**Finding the pressure that gives HfTaNb2N4 (P2/m) a target volume per atom**

Here we search for the pressure that brings the volume per atom of HfTaNb2N4 (P2/m) to 10.53 Å³ within 0.01 Å³, using PET-OMAD-S in UPET. The available settings are 0, 2.5, 5, 7.5 and 10 GPa, and no others can be used for a run.

We begin with 0 GPa, which gives 10.69 Å³. At this point the value is too high. Recall that pressure lowers the volume per atom. Following this, we move to 2.5 GPa, which gives 10.61 Å³. Drawing a straight line through the last two points, we expect the target at about 5.0 GPa. At 5 GPa, the nearest setting we can use, the result is 10.53 Å³. Since this lies within the tolerance, we stop here.